# Selecting from films that contain sulfur by electron affinity

We search 9 films that contain sulfur for one with an electron affinity of 3.649 eV (to within 0.030 eV), calculating candidates one by one with PBEsol in GPAW.

Earlier calculations give the band gap of each candidate, listed below.

| candidate | crystal structure | film | band gap (eV) |
|---|---|---|---|
| GaInS3(010) | Cc | 6.7 Å | 1.635 |
| MgCdSeS(11-20) | R3m | 6.2 Å | 2.148 |
| CdPbS2(10-10) | R-3m | 5.8 Å | 1.055 |
| CdS(110) | zinc blende | 8.2 Å | 1.648 |
| Zn2HgSeS2(100) | Imm2 | 3.9 Å | 2.016 |
| ZnS(11-20) | P6_3mc | 5.7 Å | 2.688 |
| ZnGa2S4(101) | – | 9 Å, S at the surface | 1.965 |
| SnPbTeS(11-20) | R3m | 4.3 Å | 1.180 |
| CdZnS2(11-20) | R3m | 5.9 Å | 2.023 |

We are guided by a trend from earlier results for films that contain sulfur: a larger band gap mostly comes with a smaller electron affinity. The first result, for CdZnS2(11-20), is 3.912 eV. To bring the value down, the search moves to a larger band gap and takes MgCdSeS(11-20) (2.148 eV), which gives 3.749 eV. The result is above the target. Next is ZnS(11-20), with a larger band gap of 2.688 eV, giving 3.481 eV. The search ends without a hit. Going by the results so far and the rule we followed, the band gap of the wanted crystal should lie between 2.148 eV and 2.688 eV. None of the untried candidates meets this. For reference, the nearest result was 3.749 eV, for MgCdSeS(11-20).